The task is to find, among 8 crystals that contain mercury, a crystal whose minimum direct gap is 1.9 eV within 0.1 eV. Each candidate is calculated in turn with PBE, using FLEUR. The crystal structures had been relaxed with r2SCAN before these calculations.

For all candidates, the mean atomic mass is known in advance:

\begin{tabular}{lrr}
\hline
candidate & structure & mean atomic mass (u) \\
\hline
HgPbS2 & I4/mcm & 118 \\
BeHgS2 & R3m & 68 \\
CdHgS2 & R3m & 94 \\
Cd3HgSe2S2 & P3m1 & 95 \\
Na2HgO2 & I4/mmm & 56 \\
MgHgS2 & R3m & 72 \\
MgCdHgSe3 & P3m1 & 96 \\
Na2HgS2 & I4/mmm & 62 \\
\hline
\end{tabular}

Earlier results for crystals that contain mercury show that those with a higher mean atomic mass mostly have a smaller minimum direct gap. This guides the choice of the next candidate.

Starting with MgHgS2, the minimum direct gap comes out as 0.8 eV. Too low, so we move to a lower mean atomic mass. For Na2HgO2, with 56 u, the result is 1.9 eV. This is the crystal sought. It was found after two runs.